Search over strain along [100] under uniaxial stress for a wanted density of states near the Fermi level of Ta3Nb3Ga2 (Pmm2)

It was to be found at which strain along [100] under uniaxial stress the density of states near the Fermi level of Ta3Nb3Ga2 (Pmm2) comes to 1.294 states/eV per atom, within 0.007 states/eV per atom. For this, calculations were run with PBEsol in VASP. The answer has to be looked for among -3, -2, -1 and 0 %, since runs are possible at these settings only.

First, a run at 0 % was made, giving 1.335 states/eV per atom. Since the first run already used an extreme setting and its value came out too high, the search could only continue in one direction. The next run was made at -2 %, which gave 1.243 states/eV per atom. From a straight line through the last two runs, the target is expected at about -0.9 %. The closest available setting is -1 %, and it gave 1.292 states/eV per atom. The tolerance is met by this value, so the search was concluded.